Sought: one of 14 crystals of four elements with a bulk modulus of 44 GPa, within 2 GPa. Candidates are calculated one at a time with PET-OMat-S+D3(BJ) in UPET.

Values of the mean nearest-neighbour distance, taken from earlier calculations, are listed for all candidates.

\begin{tabular}{lrr}
\hline
candidate & structure & mean nearest-neighbour distance (Å) \\
\hline
Al8Te4Se3S & P3m1 & 2.536 \\
WMoTe2S2 & Cm & 2.503 \\
Al2In4As3P3 & Cm & 2.472 \\
AlGaCu2Te4 & I-4 & 2.574 \\
Mg2Hg2SeS3 & Fmm2 & 2.485 \\
AlGa2SbAs2 & I-4m2 & 2.503 \\
WMoTe2Se2 & P-6m2 & 2.630 \\
W4TeSe6S & Cm & 2.519 \\
Ga2Sb2Te3S3 & Cm & 2.479 \\
CsTlICl & P4mm & 3.238 \\
GaTlTeSe & P-6m2 & 2.696 \\
RbKMn2F6 & Fm-3m & 2.306 \\
Sc5AlGaN7 & Cm & 2.157 \\
Al3Ga2InSb6 & Pm & 2.672 \\
\hline
\end{tabular}

For crystals of four elements, earlier results link a larger mean nearest-neighbour distance to a lower bulk modulus in most cases. The choice follows this rule.

1. The first candidate is Al2In4As3P3, with a bulk modulus of 64 GPa.
2. This is too high, so the next candidate has a larger mean nearest-neighbour distance: AlGaCu2Te4, with 2.574 Å. It gives 56 GPa.
3. Following a linear estimate, the target should lie at a mean nearest-neighbour distance of about 2.727 Å. No remaining crystal is closer to this than GaTlTeSe, at 2.696 Å. Its result is 27 GPa.
4. The last two results, joined by a straight line, suggest a mean nearest-neighbour distance of about 2.624 Å. The nearest candidate still available is WMoTe2Se2 at 2.630 Å. It gives 55 GPa.
5. Drawing a straight line through the two most recent results points to a mean nearest-neighbour distance of roughly 2.656 Å. Among the candidates left, Al3Ga2InSb6 lies closest, at 2.672 Å, and its calculation returned 50 GPa.

After five runs, no crystal was found. The results so far and the guiding rule place the mean nearest-neighbour distance of the wanted crystal between 2.672 Å and 2.696 Å. None of the remaining candidates lies in this interval. The nearest value was that of Al3Ga2InSb6, 50 GPa.